# Looking through crystals that contain oxygen for the target minimum direct gap

Goal: find which of 14 crystals that contain oxygen has a minimum direct gap of 4.865 eV, within 0.100 eV. We calculate the minimum direct gap one candidate at a time with PBE in GPAW. Below, the table gives each candidate with its formation energy from earlier calculations.

| candidate | structure | formation energy (eV/atom) |
|---|---|---|
| NaLaSn2O6 | I-42m | -2.0710 |
| TiGeO4 | Pmn2_1 | -2.2979 |
| Nb2O5 | I4/mmm | -2.5911 |
| CaZrO3 | R-3 | -3.3066 |
| ScAlO3 | P3m1 | -3.0888 |
| InOF | R-3m | -1.8983 |
| BaLaInO4 | I4mm | -2.4374 |
| HfCdCu2O4 | C2/m | -1.6450 |
| MgMn2O4 | Fddd | -1.9367 |
| ZrHfTiGeO8 | I-4 | -2.8819 |
| YMg2VO6 | Cc | -2.6597 |
| NbCuO3 | C2/m | -1.9427 |
| ZrGe3O8 | Pmmm | -1.9743 |
| Sc2TiPbO6 | P4/mmm | -2.1440 |

For crystals that contain oxygen, earlier results link a higher formation energy to a smaller minimum direct gap in most cases. That guides which candidate comes next.

First candidate: MgMn2O4. Its minimum direct gap comes out at 1.167 eV.

Since the value is too low, we try CaZrO3, which has a lower formation energy (-3.3066 eV/atom). Result: 4.830 eV.

This crystal is the one the search looks for, so it stops here.